We want the biaxial strain in the (0001) plane at which TiPBr (P-6m2) has an in-plane stress of -2.2 GPa. A deviation of up to 0.2 GPa is acceptable. The calculations use rVV10 in the unnamed code. The allowed settings are -1.5, -0.75, +0.75 and +1.5 %, and no others.

A first calculation at +1.5 % yields 2.0 GPa. Physics helps here: more stretching needs more tensile stress. The current value is too high. So we move to -0.75 %. Its result is -1.1 GPa. A linear estimate from the last two runs gives about -1.55 %. The nearest setting we can use is -1.5 %. There the value is -2.2 GPa. The result agrees with the target -2.2 GPa within the tolerance. We stop after three runs.